## Selection from crystals of space group R-3 by mean nearest-neighbour distance

Calculations with r2SCAN+rVV10 in VASP were performed for one candidate at a time, to identify which of 11 crystals of space group R-3 has a mean nearest-neighbour distance of 1.98 Å within 0.02 Å.

The candidates and their known values of mean atomic mass are given in the table below.

```
candidate  mean atomic mass (u)
ReCl6                        57
Na2NbSbO6                    36
FePSe3                       65
CdHgC2S6                     53
La2MgBiO6                    61
VCl3                         39
Mn3TeO6                      39
CrF6                         24
NaMo6Se8                     82
CaTiO3                       27
CaLa2BiO6                    62
```

Within crystals of space group R-3, earlier results link a higher mean atomic mass to a larger mean nearest-neighbour distance in most cases. The candidates were chosen on this basis.

The calculation for Na2NbSbO6, taken first, yields 2.04 Å. This is above the target, so a crystal with a lower mean atomic mass was chosen next: CaTiO3, whose mean atomic mass is 27 u. It gives 1.97 Å. The result matches the target of 1.98 Å within the tolerance, so this is the crystal sought.